Using SevenNet with SevenNet-0, we search for the pressure giving MgZnSeS (P3m1) a lattice parameter a of 3.977 Å, within 0.006 Å. We can run at 0, 1.5, 3 and 6 GPa only.

At 0 GPa, the first result is 4.044 Å.

The value so far is too high. Since pressure usually shortens the lattice parameters, the next run uses 1.5 GPa, which gives 4.009 Å.

Drawing a straight line through the last two points puts the target near 2.9 GPa. We run the closest available setting, 3 GPa, and get 3.978 Å.

That is close enough to the target of 3.977 Å, and the search stops here.

For reference, all runs appear in the following table in order of execution.

\begin{tabular}{lr}
\hline
pressure (GPa) & a (Å) \\
\hline
0 & 4.044 \\
1.5 & 4.009 \\
3 & 3.978 \\
\hline
\end{tabular}